Finding a target defect formation energy in tin vacancies

The task is to find, among 9 tin vacancies, a crystal with a defect formation energy of 8.045 eV, give or take 0.300 eV. We compute the candidates one by one with PET-OMat-S+D3(BJ) in UPET.

We already have the maximum shift of a host atom of every candidate from earlier calculations. The table shows them.

```
candidate,crystal structure,defect,max. shift of a host atom (Å)
HfSn3S8,Cm,"Sn vacancy (site 2 of 3), cell of 23 atoms",1.9
SiGe3Sn2N8,R3m,"Sn vacancy (4-fold site), cell of 27 atoms",0.1
Sn3N4,Fd-3m,"Sn vacancy (6-fold site), cell of 27 atoms",0.2
InCuSn2P4,I-4,"Sn vacancy (site 1 of 2), cell of 31 atoms",0.4
HfSn3O8,C222,"Sn vacancy (site 1 of 2), cell of 35 atoms",0.7
ZrSn2S6,C2/m,"Sn vacancy, cell of 26 atoms",1.3
Cu2ZnSnS4,I-42m,"Sn vacancy, cell of 31 atoms",0.2
HfSiGe2Sn4O16,Fmmm,"Sn vacancy (site 2 of 2), cell of 23 atoms",0.1
Pt2Sn2SeS7,P3m1,"Sn vacancy (next to 6 S), cell of 35 atoms",0.5
```

We use a trend from earlier results for tin vacancies: where the maximum shift of a host atom is larger, the defect formation energy is mostly lower.

1. The first candidate is the Sn vacancy in Pt2Sn2SeS7. Its defect formation energy comes out as 5.022 eV.
2. That falls short. A smaller maximum shift of a host atom should help, so we take the Sn vacancy in SiGe3Sn2N8 with 0.1 Å. It yields 8.105 eV.

This crystal fits, and the search is done after two runs.